Finding the pressure that gives Co3IrMo4 (Pmm2) the wanted mean nearest-neighbour distance

At which pressure does the mean nearest-neighbour distance of Co3IrMo4 (Pmm2) reach 2.581 Å, within 0.001 Å? We answer this with calculations using PBEsol in VASP. The available settings are 0, 2, 4 and 6 GPa, and runs can only be done at these values.

The first run, at 0 GPa, gives 2.598 Å. So far the value is too high. Here some physics helps: pressure usually brings the atoms closer together. Following that, we try 2 GPa and get 2.593 Å.

A straight line through the last two runs reaches the target at about 6.8 GPa. The nearest setting available is 6 GPa, and it gives 2.581 Å. That is close enough to the target of 2.581 Å, so the search stops here after three runs.